Among 15 crystals of space group P-62m, I searched for one with a Young's modulus of 368 GPa, to within 20 GPa, calculating candidates one by one with PBEsol in the unnamed plane-wave code.

The volume per atom of each candidate is known from earlier calculations:

| candidate | volume per atom (Å³) |
|---|---|
| Ta2VN3 | 10.66 |
| Ta2MoN3 | 11.02 |
| BaCl2 | 28.06 |
| HfTiSi | 16.77 |
| Zr3Ti3SiGe2 | 17.49 |
| Zr6TeSe5 | 19.93 |
| Zr6GeBi2 | 22.02 |
| Cd6SeS5 | 20.43 |
| Ca3Ag3SbP2 | 20.76 |
| TiWGe | 15.42 |
| ScIrAs | 16.12 |
| Hf2NbMo3N6 | 10.56 |
| Ti3In3Ir2 | 17.30 |
| Ta2WN3 | 11.06 |
| YAgSn | 22.71 |

The choice is guided by earlier results for crystals of space group P-62m, where a larger volume per atom has mostly come with a lower Young's modulus.

I start with ScIrAs, which gives 210 GPa.

The value falls short, so the next candidate is Hf2NbMo3N6, with the smaller volume per atom of 10.56 Å³. I get 507 GPa.

Going by a straight line through the last two results, the target lies near a volume per atom of 13.16 Å³. The closest remaining candidate is Ta2WN3, at 11.06 Å³, which gives 377 GPa.

This is the crystal I was looking for.